Question: what biaxial strain in the (0001) plane gives Si7SnC8 (R3m) a volume per atom of 11.21 Å³, within 0.03 Å³? Runs at several settings with PET-OMAD-S in UPET answer it. Only the following settings can be run: 0, +1, +2 and +3 %.

Run 1 is at +2 %. It gives 11.39 Å³.

Current value: too high. Because stretching a crystal usually gives it more volume, the search moves toward +1 %. Result: 11.20 Å³. That is close enough to the target 11.21 Å³, and the search ends after two runs.